The question is at which pressure the density of SiC (wurtzite) reaches 3.376 g/cm³, within 0.010 g/cm³. Calculations with PBEsol in GPAW are used to answer it. Calculations are available only at 0, 5, 10, 15 and 20 GPa.

A first run at 0 GPa gives 3.202 g/cm³. Because pressure raises the density, the search can respond to a value that is too low in a definite way. It continues with 5 GPa. That run gives 3.272 g/cm³. Since the last step fell short, the setting is pushed further to 10 GPa. The result is 3.337 g/cm³. Drawing a straight line through the two latest points places the target near 13.0 GPa. The run is made at 15 GPa, the nearest available setting, and gives 3.400 g/cm³. The search ends without a setting inside the tolerance. The target of 3.376 g/cm³ falls between the results for the adjacent settings 10 GPa and 15 GPa. The better of these is 15 GPa, which gives 3.400 g/cm³. Interpolating linearly between them gives roughly 13.1 GPa.

The table below lists all runs described above. They appear in the order in which they were made.

\begin{tabular}{lr}
\hline
pressure (GPa) & density (g/cm³) \\
\hline
0 & 3.202 \\
5 & 3.272 \\
10 & 3.337 \\
15 & 3.400 \\
\hline
\end{tabular}